The question is which of 14 crystals of space group P6_3/mcm reaches a volume per atom of 14.6 Å³, within 0.3 Å³. We answer it by calculating one candidate after the other with MACE-MPA-0 in MACE. The table below lists the mean atomic mass of each candidate, which is already known.

```json
[
  {"candidate": "Ti5Ga4", "mean atomic mass (u)": 58},
  {"candidate": "Sc5Ge3", "mean atomic mass (u)": 55},
  {"candidate": "Zr5CdPb3", "mean atomic mass (u)": 132},
  {"candidate": "Rb2CO3", "mean atomic mass (u)": 38},
  {"candidate": "Zr5Si3", "mean atomic mass (u)": 68},
  {"candidate": "Ta3SnO6", "mean atomic mass (u)": 76},
  {"candidate": "Hf5Si3", "mean atomic mass (u)": 122},
  {"candidate": "Hf3Ta2Al3", "mean atomic mass (u)": 122},
  {"candidate": "Nb3W2Si3", "mean atomic mass (u)": 91},
  {"candidate": "Zr5Bi3P", "mean atomic mass (u)": 124},
  {"candidate": "Sc5Ga3", "mean atomic mass (u)": 54},
  {"candidate": "Zr5Bi3Sb", "mean atomic mass (u)": 134},
  {"candidate": "Zr5Bi3As", "mean atomic mass (u)": 129},
  {"candidate": "Zr3Mo2Si3", "mean atomic mass (u)": 69}
]
```

Among crystals of space group P6_3/mcm, a higher mean atomic mass has mostly gone together with a larger volume per atom in earlier results, and this guides our choice. Starting with Hf3Ta2Al3, we obtain 18.7 Å³. The value lies above the target. Moving to a lower mean atomic mass, we calculate Ta3SnO6, whose mean atomic mass is 76 u, and get 14.5 Å³. This value is within the tolerance, so this crystal is the one we wanted.